Screening crystals that contain aluminium for a target formation energy

Goal: a formation energy of -1.78 eV/atom, within 0.08 eV/atom, among 14 crystals that contain aluminium. One candidate per run, calculated with r2SCAN in VASP.

The table lists the mean nearest-neighbour distance for each candidate, taken from earlier calculations.

```
candidate           structure  mean nearest-neighbour distance (Å)
AlGaAsN                  Pmm2                                 2.10
Al2GaAsP2                P3m1                                 2.38
Al3BiAs2                 Imm2                                 2.50
AlInO3       cubic perovskite                                 1.99
TaNbAl10                  R-3                                 2.73
Al5B2As5P2                R3m                                 2.28
TaAl10Cu                  R-3                                 2.72
Al3InO6                    Pm                                 1.83
AlSbAsP                  P3m1                                 2.49
Al5CuPt                    Cm                                 2.59
Y3Sc2AlN6                P3m1                                 2.30
TiAlIr4                 F-43m                                 2.70
AlGaIn2As3P                Cm                                 2.47
AlIn5As5N                  Pm                                 2.46
```

In earlier results on crystals that contain aluminium, mean nearest-neighbour distances and formation energies mostly rise together, a larger mean nearest-neighbour distance going with a higher formation energy. The search relies on this. First, AlGaIn2As3P is calculated. Its formation energy is -0.45 eV/atom. The result lies above the target, so the search moves to a smaller mean nearest-neighbour distance. AlGaAsN, at 2.10 Å, gives -0.49 eV/atom. This is too high, so the next candidate has a smaller mean nearest-neighbour distance: Al3InO6, with 1.83 Å. It gives -2.72 eV/atom. The linear estimate from the last two results is a mean nearest-neighbour distance of about 1.94 Å. The closest candidate left is AlInO3, at 1.99 Å, which gives -2.14 eV/atom. The search ended without a match. Based on the results so far and the search rule, the wanted crystal should have a mean nearest-neighbour distance between 1.99 Å and 2.10 Å, but no untried candidate falls in that range. The closest result was that of AlInO3, at -2.14 eV/atom.